The lattice parameter b of Si7Ge4Sn3 (Cm) is to be brought to 4.02 Å, within 0.02 Å. The required share of Ge replaced by C is found by runs with PBE, done in VASP 6.6.1. Only the settings 0, 25, 50 and 75 % are available for runs.

At 25 %, a first value of 3.98 Å is obtained. Too low a value is obtained. One run does not show the direction. A second run is therefore made at 75 %, with 3.72 Å. That step led away from the target. The next run is made at 0 %, giving 4.09 Å. Between 0 % and 25 %, no further settings are available. The target of 4.02 Å falls between their results, but neither is within the tolerance. The closer value, 3.98 Å, is given by 25 %. By a straight line between the two results, the target would be reached at about 16 %.